At which pressure does the minimum direct gap of K2SiF6 (Fm-3m) reach 8.442 eV, within 0.050 eV? This is answered with PBEsol calculations in VASP 6.6.1. Calculations can be carried out only at the following settings: 0, 3, 6, 9 and 12 GPa.

A first run at 0 GPa yields 7.463 eV.

Because the opening run used the extreme setting and fell short of the target, the remaining options all lie on one side of it. Next in line is 3 GPa, with a result of 7.945 eV.

Next, a linear estimate through the last two runs gives about 6.1 GPa, so the run is made at 6 GPa, the nearest available. It gives 8.282 eV.

This moved toward the target without reaching it, so 12 GPa is tried next and gives 8.770 eV.

Drawing a straight line through the last two results points to about 8.0 GPa. At 9 GPa, the nearest setting available, the result is 8.548 eV.

The search ends without a match. Settings 6 GPa and 9 GPa are neighbours, and their results bracket the target of 8.442 eV, yet both fall outside the tolerance. Of the two, 9 GPa comes closest at 8.548 eV. Linear interpolation places the target at about 7.8 GPa.